The question was at which share of As replaced by P the volume per atom of Ga7Sb3As4 (R3) comes to 23.87 Å³, within 0.09 Å³. I answered it by calculations with PET-OMAD-S in UPET 0.3.1. As it stands, we can compute results at 0, 25, 50, 75 and 100 % and at no other settings.

A first run at 100 % gave a value of 23.23 Å³. 75 % was tried next, because the first run, made at the end of the range of settings, gave a value that was too low and left candidates on one side only. It gave 23.66 Å³. This was a step in the right direction but not a sufficient one, so I went on to 50 %. It gave 24.11 Å³. No setting meets the requirement. The target of 23.87 Å³ lies between the results for 50 % and 75 %, which are neighbouring settings, but neither result is within the tolerance. The closer of the two is 75 %, with 23.66 Å³. A straight line between the two results reaches 23.87 Å³ at about 63 %.